**Reaching a set mean nearest-neighbour distance in SrZnO2 (Pnma) by varying the thickness of a film with (100) faces**

Which thickness of a film with (100) faces puts the mean nearest-neighbour distance of SrZnO2 (Pnma) at 2.004 Å, within 0.003 Å? Calculations with r2SCAN in the unnamed plane-wave code settle it. Runs are only available at 5.8, 8.7, 11.6 and 14.5 Å.

I started at 8.7 Å and got 2.028 Å.

Too high, but one run can't show which way to move. A second run at 14.5 Å: 2.059 Å.

That made it worse, so the next run is at 5.8 Å on the other side, giving 2.005 Å.

Close enough to 2.004 Å, so that ends the search after three runs.